The question here is at which biaxial strain in the (0001) plane the minimum direct gap of MoS2 (P6_3/mmc) reaches 1.80 eV, within 0.01 eV. Calculations with LDA in PySCF 2.15.1 are used to answer it. Structural relaxation had already been done with PBE+D3(BJ), and the calculations use those structures. Within this work, runs are possible at -1.5, -1, -0.5 and 0 % and at no other settings.

With 0 % as the first setting, the result is 1.74 eV. Because the opening run already used the outermost setting and came out too low, the search could move in one direction only. The next run used -1 %, with the result 1.86 eV. Drawing a straight line through the last two results puts the target at about -0.50 %, so the next run is at -0.5 %, the nearest setting available. It gives 1.80 eV. This is within the tolerance, so the search ends here.